A Young's modulus of 56 GPa, to within 4 GPa, is sought among 10 crystals of two elements. One candidate at a time is calculated with PW91 in SIESTA 5.4.2.

Earlier calculations have given the mean nearest-neighbour distance for every candidate. These values are collected below.

| candidate | structure | mean nearest-neighbour distance (Å) |
|---|---|---|
| LuIn3 | Cu3Au type | 3.2613 |
| AgAu | P4/mmm | 2.9186 |
| Li3P | Fm-3m | 2.5966 |
| CdTe | zinc blende | 2.8658 |
| RuSi | P2_13 | 2.4043 |
| MgAu | CsCl type | 2.8505 |
| ZrCu | CsCl type | 2.8201 |
| ZnO | wurtzite | 1.9939 |
| ScIn3 | Cu3Au type | 3.2118 |
| HgTe | zinc blende | 2.8750 |

In earlier results for crystals of two elements, the mean nearest-neighbour distance and the Young's modulus mostly change in opposite directions: a larger mean nearest-neighbour distance is accompanied by a lower Young's modulus. The choice of candidates follows this trend. The first candidate is ZnO, and its Young's modulus comes out as 127 GPa. As the value lies above the target, RuSi is selected, having a larger mean nearest-neighbour distance of 2.4043 Å. It gives 265 GPa. With RuSi, the distance to the target increases, so the mean nearest-neighbour distance cannot be the only relevant quantity. The search is carried on. Since the result is too high, a larger mean nearest-neighbour distance is required. The candidate LuIn3 (3.2613 Å) gives 58 GPa. This is the crystal that was sought, and the search ends after three runs.